The search runs over 16 crystals of three elements. The target formation energy is -1.7840 eV/atom, within 0.1000 eV/atom. One candidate at a time gets a SevenNet-l3i5 calculation in SevenNet.

One thing is known in advance: the mean atomic mass. This table gives it for each candidate.

| candidate | mean atomic mass (u) |
|---|---|
| FePd2Pt (Fmmm) | 115.9 |
| HfTiO2 (P-6) | 64.6 |
| HfGe3O8 (P2/m) | 43.7 |
| LiTi2O4 (spinel) | 23.8 |
| In2CdO4 (spinel) | 58.0 |
| Sc2AlN3 (R3) | 26.5 |
| GeBi2Se4 (I-4m2) | 115.2 |
| NaLiO2 (P3m1) | 15.5 |
| LaZnPt4 (Cmmm) | 164.1 |
| CaGaO (P4/nmm) | 41.9 |
| FeNi3B2 (Fmm2) | 42.3 |
| ZrTiSe4 (P-4m2) | 75.8 |
| GaCuS2 (P3m1) | 49.3 |
| Li2SiO3 (Cmc2_1) | 15.0 |
| CoNiSi2 (Pmc2_1) | 43.4 |
| AuHgPb8 (C222) | 205.5 |

Among crystals of three elements, earlier results link the two properties. A higher mean atomic mass mostly comes with a higher formation energy. That guides the next choice. We calculate FeNi3B2 first and get -0.3024 eV/atom. The result is too high, so the next mean atomic mass should be lower. Li2SiO3 has 15.0 u. It gives -2.5351 eV/atom. The last two results define a straight line. That line reaches the target near a mean atomic mass of 24.2 u. So we take LiTi2O4, at 23.8 u, and get -2.8598 eV/atom. The result for LiTi2O4 moved away from the target. That goes against the rule of thumb. So the mean atomic mass is not all that matters. We fell short. So we pick CaGaO, which has a higher mean atomic mass of 41.9 u. The result is -1.7865 eV/atom. That result falls inside the tolerance. The search ends here with this crystal, after four runs.